## Search over volume per atom for a target band gap in GaN (rock salt)

This section determines the volume per atom that gives GaN (rock salt) a band gap of 0.31 eV, within 0.01 eV, from BLYP calculations in the unnamed plane-wave code. The available settings are limited to 7.91, 9.714, 9.735, 9.916, 9.923 and 10.32 Å³.

Our starting point is 9.923 Å³, with a result of 0.19 eV. This is too low, and a single run does not show which way to go, so we add a run at 9.735 Å³. It gives 0.30 eV. The search therefore ends after two runs, since the result falls within the tolerance.